Protocol: setting the in-plane stress of SiGe (P2_1/m) through the biaxial strain in the (001) plane

The question here is which biaxial strain in the (001) plane gives SiGe (P2_1/m) an in-plane stress of -4.99 GPa, to within 0.50 GPa. Calculations with Tersoff, run in LAMMPS 22 Jul 2025, are used to answer it. The possible settings for a run are limited to -2.4, -1.2, +1.2 and +2.4 %, so the answer has to be found among these values.

We begin at -1.2 %, which yields -2.38 GPa. So far the result is too high. It is known that more stretching needs more tensile stress. The search therefore continues with -2.4 %, and the calculation returns -4.94 GPa. That is within the tolerance, and no further run is needed.